We seek the biaxial strain in the (0001) plane at which the volume per atom of Ba2TaBiO6 (R-3) equals 16.6 Å³ to within 0.1 Å³. The calculations use PBE as implemented in GPAW. Runs are limited to -2, -1, 0, +1 and +2 %, and no intermediate settings are available.

We begin at 0 %, which gives 16.2 Å³. Physically, stretching a crystal usually gives it more volume. As the value so far is too low, the next run was made with +1 %, which yields 16.4 Å³. Drawing a straight line through the two most recent points gives about +2.0 % for the target. The closest setting we can use is +2 %, and it yields 16.6 Å³. This agrees with the target of 16.6 Å³ within the tolerance, and the search ends after three runs.